### Mean nearest-neighbour distance of FeCo9 (Amm2) as a function of pressure

The pressure giving FeCo9 (Amm2) a mean nearest-neighbour distance of 2.4956 Å (within 0.0010 Å) is sought. Each run uses EAM in LAMMPS 22 Jul 2025. Runs are available only at 0, 1.5, 3 and 6 GPa.

Initial setting 0 GPa, result 2.5022 Å. Value so far is too high. Since pressure usually brings the atoms closer together, the next setting is 1.5 GPa, which gives 2.4961 Å. The result is close enough to 2.4956 Å. Search ends.